Finding the share of O replaced by Se that gives GeO2 (P3_121) a wanted maximum gap near the Fermi level

We want to find the share of O replaced by Se at which GeO2 (P3_121) attains a maximum gap near the Fermi level of 3.44 eV, to within 0.04 eV. This is done with a series of calculations using HSE06 in the unnamed plane-wave code. The settings available for the runs are limited to 0, 2.08, 4.17 and 16.67 %.

We begin at 0 %, where the calculation yields 5.48 eV.
With the first setting at the end of the range giving a value that is too high, there is only one direction left in which to look. The search therefore continues with 4.17 %, which yields 3.41 eV.
Since this is within the tolerance, no further runs are needed, and the search ends after two runs.
An interpolation between the runs places the setting for exactly 3.44 eV at about 4.11 %.